# Finding the biaxial strain in the (0001) plane that gives MoSeS (P-6m2) the wanted mean nearest-neighbour distance

We look for the biaxial strain in the (0001) plane at which MoSeS (P-6m2) has a mean nearest-neighbour distance of 2.4776 Å, within 0.0009 Å, and run PET-MAD-S 1.6+D3(BJ) calculations in UPET to find it. We can run the calculations only at -0.8, 0, +0.8 and +1.6 %.

At 0 %, the first calculation yields 2.4644 Å. The current value is too low. Physics tells us that stretching a crystal usually moves its atoms apart. On that basis we pick +1.6 % next and get 2.4770 Å. The run at +1.6 % gives 2.4770 Å and so meets the target of 2.4776 Å.